## Finding the biaxial strain in the (010) plane at which Y2Sc3Al3N8 (Cm) reaches a set density

Task: set the biaxial strain in the (010) plane so that the density of Y2Sc3Al3N8 (Cm) is 4.726 g/cm³, within 0.008 g/cm³. Method: PET-OMat-S+D3(BJ). Program: UPET. The available settings are -2.4, -1.6, -0.8 and 0 %. No other setting can be run.

First run at 0 %. Result: 4.676 g/cm³.

Result so far: too low. From physics, stretching a crystal usually lowers its density. The search therefore continues with -0.8 %, which gives 4.725 g/cm³.

This matches 4.726 g/cm³ within the tolerance. The search stops after two runs.